This search concerns MnFe2Ni3 (C2/m). We want the biaxial strain in the (100) plane at which its density is 8.872 g/cm³, within 0.007 g/cm³. All runs use PBEsol in the unnamed plane-wave code. Pick the setting from this list: -1.5, -1, -0.5 and 0 %. Other values cannot be run.

The search starts at −1.5 %, with a result of 8.915 g/cm³.

So far the result is too high. We use a known fact here: stretching a crystal usually lowers its density. This points to −1 %, which gives 8.867 g/cm³. This lies within the tolerance. The search took two runs.